Selecting a crystal with a target shear modulus from crystals of space group I4mm

We searched 9 crystals of space group I4mm for a crystal whose shear modulus equals 119 GPa to within 3 GPa, calculating one candidate at a time with PET-OMat-S in UPET 0.3.1.

Earlier calculations had given the mean nearest-neighbour distance of every candidate. These values are collected in the following table.

```
candidate,mean nearest-neighbour distance (Å)
Ti2MoCN2,2.095
NbW2Si3Ge3,2.671
ScAlGaN3,2.039
TaW2Si3Ge3,2.668
InFeMo,2.604
Nb3ZnNi,2.722
VW2Si3Ge3,2.611
HfTiNbN3,2.155
MnFeNi,2.477
```

Candidates were selected using the trend found earlier for crystals of space group I4mm: a larger mean nearest-neighbour distance mostly came with a lower shear modulus.

1. Starting with Nb3ZnNi, we obtained 45 GPa.
2. As the last result was too low, the search moved to a smaller mean nearest-neighbour distance and took Ti2MoCN2 (2.095 Å), giving 144 GPa.
3. As the last result was too high, the search moved to a larger mean nearest-neighbour distance and took HfTiNbN3 (2.155 Å), giving 119 GPa.

This value agreed with the target of 119 GPa within the tolerance, and the crystal was taken as the one sought.